We need the biaxial strain in the (100) plane that brings the band gap of SnPb2Te2Se (Cm) to 0.314 eV, within 0.020 eV. Runs are made with r2SCAN in GPAW. Runs are possible at -2.25, -1.5, -0.75 and 0 % only.

Start at -0.75 %. Result: 0.564 eV. That is too high. One run does not show which way to go, so a second run is made at -2.25 %. It gives 0.312 eV. The run at -2.25 % gives 0.312 eV. This is within tolerance. Done in two runs. An exact 0.314 eV would fall near -2.238 %, interpolated between runs.